### Using the biaxial strain in the (001) plane to bring the density of TaVO4 (I4_1md) to a chosen value

What we set out to find was the biaxial strain in the (001) plane that brought the density of TaVO4 (I4_1md) to 6.997 g/cm³ within 0.020 g/cm³, using PET-OMat-S calculations in UPET. Only the settings -2, -1, 0, +1 and +2 % are admissible for the calculations.

Our first try was at 0 %, which came out at 7.099 g/cm³.

At this point the value was too high. We knew that stretching a crystal usually lowers its density, so we moved to +2 %, which gave 6.920 g/cm³.

Going by a straight line through the two latest results, the target sat at roughly +1.1 %. The closest setting on offer was +1 %, which came out at 7.010 g/cm³.

That fell inside the tolerance, and we were done after three runs.